**Target effective electron mass within a set of crystals of four elements**

This section searches 15 crystals of four elements for one with an effective electron mass of 0.271 mₑ within 0.020 mₑ. Each candidate's effective electron mass is calculated in turn with r2SCAN, using GPAW 26.7.0. Earlier calculations give the following values of band gap for the candidates.

\begin{tabular}{lrr}
\hline
candidate & structure & band gap (eV) \\
\hline
Lu2ScAlO6 & I4/m & 4.19 \\
CdPbTeS & R3m & 0.50 \\
In2CdSe2S2 & C2 & 1.64 \\
Mg2Cd3Hg3Te8 & P222 & 0.94 \\
Y2AlIn3N6 & Amm2 & 0.93 \\
K2LiLuCl6 & R-3m & 5.74 \\
ZnCd2Br4F2 & Pmmm & 2.38 \\
Mg3CdTe2Se2 & Pmmm & 0.64 \\
CsPbBr2Cl & P4/mmm & 2.03 \\
Zn3HgTeSe3 & Cm & 0.91 \\
ScTaGe2O6 & Fm-3m & 1.93 \\
Zn3CdTe3Se & R3m & 1.35 \\
RbIn2AgBr8 & P-1 & 1.29 \\
HgPb3Se2S2 & Cm & 0.66 \\
Lu2BeP2S & P-6m2 & 1.20 \\
\hline
\end{tabular}

Earlier results for crystals of four elements show that those with a larger band gap mostly have a larger effective electron mass, and this guides the choice of candidates.

Starting with Mg2Cd3Hg3Te8 gives an effective electron mass of 0.087 mₑ. The value falls short of the target, so the next candidate should have a larger band gap. CsPbBr2Cl, at 2.03 eV, gives 0.228 mₑ. Linear estimate from the last two results: band gap about 2.36 eV. Closest remaining candidate: ZnCd2Br4F2, at 2.38 eV. Result: 0.300 mₑ. No crystal meeting the requirement was identified. The results gathered so far, together with the selection rule, indicate a band gap in the range 2.03 eV to 2.38 eV. There is no untried candidate in that range. Of the crystals examined, ZnCd2Br4F2 came nearest, at 0.300 mₑ.